## Finding a crystal with a target net spin moment per atom among crystals of space group P4/mmm that contain palladium

The task is to find which of 9 crystals of space group P4/mmm that contain palladium reaches a net spin moment per atom of 2.2 μB ±0.1 μB. Candidates are run one by one with PBEsol in GPAW 26.7.0. Relaxation was done separately, with PBE. Here are the candidates with their density of states near the Fermi level, taken from earlier calculations:

```
candidate  DOS within 0.2 eV of the Fermi level (states/eV per atom)
Fe2PdIr                                                         1.13
Fe2PdPt                                                         0.66
Fe2CoPd                                                         0.71
MnFePd2                                                         1.07
Mn2CoPd                                                         0.53
CoNi2Pd                                                         1.13
Fe2PdRu                                                         1.10
Fe3Pd2Pt                                                        0.67
Fe2PdRh                                                         1.10
```

Among crystals of space group P4/mmm that contain palladium, those with a higher density of states near the Fermi level have mostly had a smaller net spin moment per atom in earlier results. That guides which candidate to try.

First up: CoNi2Pd, giving 0.8 μB. As the value fell short of the target, Mn2CoPd, whose density of states near the Fermi level is lower at 0.53 states/eV per atom, was calculated next and gave 2.3 μB. This crystal fits, so the search stops.